Search for a specified mean nearest-neighbour distance among crystals that contain tantalum

The objective is to find, among 12 crystals that contain tantalum, a crystal whose mean nearest-neighbour distance is 2.19 Å within 0.03 Å. Each candidate is calculated separately with LDA in GPAW. Known values of the mean atomic mass for the candidates are as follows.

| candidate | structure | mean atomic mass (u) |
|---|---|---|
| TiTaSi2 | Cmmm | 71.25 |
| TaAlCo6 | P4/mmm | 70.19 |
| TaGe | P6_3/mmc | 126.79 |
| YTaGe2O8 | I-4 | 45.26 |
| Ta3VSe10 | Pm | 98.82 |
| YTaSi2O8 | I-4 | 37.83 |
| TaC | WC type | 96.48 |
| Ti3TaCo12 | R-3m | 64.48 |
| NaTaSO2 | P4/mmm | 53.60 |
| Ta2NbVC4 | Pmm2 | 69.22 |
| Ta3Nb | P4/mmm | 158.94 |
| HfTa2C3 | Cmcm | 96.07 |

Earlier results for crystals that contain tantalum show that those with a higher mean atomic mass mostly have a larger mean nearest-neighbour distance. This guides the choice of the next candidate. The search begins with TaC. Its mean nearest-neighbour distance is calculated as 2.24 Å. The result lies above the target, so HfTa2C3 is taken next because of its lower mean atomic mass of 96.07 u. It gives 2.21 Å. The search is therefore complete, with this crystal as the result after two runs.